**Finding a target minimum direct gap among crystals of space group P-6m2**

We search 11 crystals of space group P-6m2 for a minimum direct gap of 0.56 eV, within 0.08 eV. Each candidate is calculated in turn with LDA in CP2K. The table below gives the formation energy of every candidate. These values come from earlier calculations.

| candidate | formation energy (eV/atom) |
|---|---|
| GaB3P2N2 | 0.03 |
| BN | -1.57 |
| Y2GaInO6 | -2.94 |
| BP | 0.01 |
| ZnPbTe2 | -0.15 |
| Al2SeS | -0.84 |
| In3Br2Cl | -0.84 |
| BAs | 0.44 |
| KCdHCO3 | -1.38 |
| CrMoS4 | -1.01 |
| KCdCClO3 | -1.66 |

Among crystals of space group P-6m2, earlier results link a higher formation energy to a smaller minimum direct gap in most cases. This guides the search.

We start with BP. The calculated minimum direct gap is 0.69 eV. The result is too high. We turn to a higher formation energy and choose GaB3P2N2 (0.03 eV/atom). It yields 0.57 eV. This crystal meets the target of 0.56 eV. No more candidates need testing.